Using VASP 6.6.1 at the HSE06 level, we search for the biaxial strain in its plane at which AuCl (single layer) attains an electron affinity of 3.15 eV, to within 0.01 eV. The geometries used here were obtained from earlier relaxations with PBE. Runs are available exclusively at -1, -0.5, 0, +0.5 and +1 %, and no intermediate settings were examined.

An initial run at +1 % yields 3.06 eV.

Because the first run, performed at the limiting setting, fell short of the target, the search is confined to one side, and 0 % is evaluated next, yielding 3.10 eV.

The last two runs, joined by a straight line, indicate a setting of about -1.25 %. The nearest available choice is -1 %, returning 3.15 eV.

This value meets the target within the tolerance, and no further calculations are required.

For reference, the complete set of runs is given below in order of execution.

```
strain (%),electron affinity (eV)
1,3.06
0,3.10
-1,3.15
```